To find the thickness of a film with (001) faces that gives HfPtSi (Pnma) a mean nearest-neighbour distance of 2.5463 Å within 0.0005 Å, I ran a series of MACE-MPA-0 calculations with MACE. Only a fixed set of settings could be run, namely 7.5, 11.2, 15 and 18.7 Å.

A first run at 18.7 Å resulted in 2.5574 Å. Since the first result, taken at the outermost setting, was too high, only one direction was left to explore. The next run used 11.2 Å and returned 2.5531 Å. Since the value moved toward the target but fell short, I went further, to 7.5 Å, and obtained 2.5466 Å. The run at 7.5 Å gave 2.5466 Å, which meets the target of 2.5463 Å.